I want to know at what strain along [111] under uniaxial stress the volume per atom of Al (fcc) comes to 16.575 Å³, within 0.020 Å³, and I determine this from PBE calculations run in Quantum ESPRESSO 7.5. For this check, calculations are possible at -2, -1, 0, +1 and +2 % only, and I cannot add intermediate settings.

Starting point: +1 %, with a result of 16.535 Å³.

It is known that stretching a crystal usually gives it more volume. The value I have is too low, so I stepped to +2 % on the appropriate side and obtained 16.644 Å³. Conclusion: no available setting gives 16.575 Å³ within tolerance. The results for +1 % and +2 %, which sit next to each other, fall on either side of it. +1 % comes closest with 16.535 Å³. Interpolating linearly between the two, I expect the target at about +1.4 %.